Adjusting biaxial strain in the (001) plane to set the density of Ag2Te (P2_1/c)

The aim was a density of 8.27 g/cm³ for Ag2Te (P2_1/c), with a tolerance of 0.01 g/cm³, reached by varying the biaxial strain in the (001) plane. All runs were done in VASP 6.6.1 at the r2SCAN level. Runs were available for -1.5, -0.75, 0, +0.75 and +1.5 %, and only for these.

A first run was made at 0 %. It gave 8.25 g/cm³.

The result up to this point was too low, and stretching a crystal usually lowers its density. The search accordingly moved to -1.5 %, where the value was 8.37 g/cm³.

The runs at -1.5 % and 0 % fell on opposite sides of the target. A run at -0.75 %, in between, gave 8.31 g/cm³.

For the target of 8.27 g/cm³, the search stopped at the neighbouring settings -0.75 % and 0 %, whose results lay on opposite sides of it and outside the tolerance. Of these, 0 % came closer, with 8.25 g/cm³. A straight-line estimate between the two gave about -0.25 %.